The target is a formation energy of -2.2692 eV/atom, within 0.0800 eV/atom. The candidates are 16 crystals that contain lead. Each is calculated in turn with PBE in the unnamed plane-wave code. From earlier calculations we have the following mean nearest-neighbour distances.

| candidate | mean nearest-neighbour distance (Å) |
|---|---|
| ZrHfPb2O6 (P4/mmm) | 2.258 |
| MgPb4Te2Se3 (R3m) | 3.080 |
| MnPbSe2 (I4_1/amd) | 2.830 |
| HgSnPb4Te6 (P-3m1) | 3.211 |
| BaMnPbAs (Imm2) | 2.928 |
| Ba3TaPb2O9 (P4/mmm) | 2.267 |
| Zr2Pb2N3F3 (Pmmm) | 2.284 |
| VPbO3 (cubic perovskite) | 2.109 |
| ZnPbTeSe (R3m) | 2.676 |
| Sr2NbPbO6 (P4mm) | 2.164 |
| SrPbBi4O8 (Amm2) | 2.339 |
| Cs2SnPbI6 (P4/mmm) | 3.424 |
| ZnPb2Te2Se (P-3m1) | 3.015 |
| LaTaPb2O6 (Amm2) | 2.089 |
| SnPb3O (Pm-3m) | 2.758 |
| Na2CdPb (F-43m) | 3.250 |

The choice rests on earlier results for crystals that contain lead. There, a larger mean nearest-neighbour distance mostly comes with a higher formation energy. The first candidate is ZnPb2Te2Se. Its formation energy comes out as -0.3573 eV/atom. The value is too high. We choose VPbO3, whose mean nearest-neighbour distance is smaller, at 2.109 Å. It returns -1.8516 eV/atom. This is too high. So a crystal with a smaller mean nearest-neighbour distance comes next. That is LaTaPb2O6, with a mean nearest-neighbour distance of 2.089 Å. It gives -2.2497 eV/atom. This crystal meets the target of -2.2692 eV/atom. The search stops here.